**Selecting from crystals that contain nickel by density**

Which of 10 crystals that contain nickel has a density of 11.444 g/cm³, to within 0.200 g/cm³? Each candidate is calculated in turn with PET-OMat-S in UPET 0.3.1. The mean atomic mass of each candidate is already known and is listed below.

| candidate | mean atomic mass (u) |
|---|---|
| NiGe (P2_13) | 66 |
| NiPd3Pt2Si3 (Pm) | 95 |
| Co4NiCu5Pt2 (Pmm2) | 84 |
| MnNi2PtMo4 (P4/mmm) | 94 |
| LaNiO3 (cubic perovskite) | 49 |
| Ni2Ru (antifluorite) | 73 |
| AlNi6Si (P4/mmm) | 51 |
| CdNi3O4 (Pm-3m) | 44 |
| LiInCdNi (F-43m) | 73 |
| MnFeNi (Fmm2) | 56 |

Among crystals that contain nickel, a higher mean atomic mass has mostly gone with a higher density in earlier results. The search uses this to pick the next candidate.

MnFeNi is tried first and gives 8.293 g/cm³.

Too low, so Co4NiCu5Pt2 is chosen next for its higher mean atomic mass of 84 u. Its result is 11.367 g/cm³.

That matches the target of 11.444 g/cm³, and the search stops after two runs.